There are 8 point defects in crystals that contain magnesium to choose from. We want a defect formation energy of 8.44 eV, with a tolerance of 0.40 eV. SIESTA computes one candidate at a time with PBE. Earlier calculations give the outward shift of the neighbours of each candidate. The table lists these values.

```
candidate	crystal structure	defect	mean outward shift of neighbours (Å)
MgF2	P4_2/mnm	Mg vacancy, +1.5% biaxial strain in the (001) plane, cell of 23 atoms	0.15
MgO	wurtzite	Mg vacancy, cell of 35 atoms	0.23
MgGeN2	R3m	N vacancy (next to 3 Ge and 1 Mg), cell of 27 atoms	-0.01
MgZnO2	R-3m	Mg-on-Zn antisite, cell of 28 atoms	-0.02
Mg4InSb	R-3m	Sb-on-In antisite, cell of 24 atoms	0.12
Y2MgTe4	P-6m2	Y-on-Mg antisite, cell of 28 atoms	0.10
Mg2ZnO3	P-3m1	O vacancy (next to 6 Mg), cell of 23 atoms	0.01
Mg3ZnF8	Pmmm	Zn-on-Mg antisite (site 2 of 3), cell of 36 atoms	0.03
```

We limit the rule to point defects in crystals that contain magnesium. For these, earlier results show that a larger outward shift of the neighbours mostly means a higher defect formation energy. The next candidate is chosen accordingly. The first candidate is the Sb-on-In antisite in Mg4InSb. Its defect formation energy comes out as -0.23 eV. The value falls short of the target. We pick a larger outward shift of the neighbours. The Mg vacancy in MgO has 0.23 Å and yields 8.52 eV. That is the crystal we wanted. The search took two runs.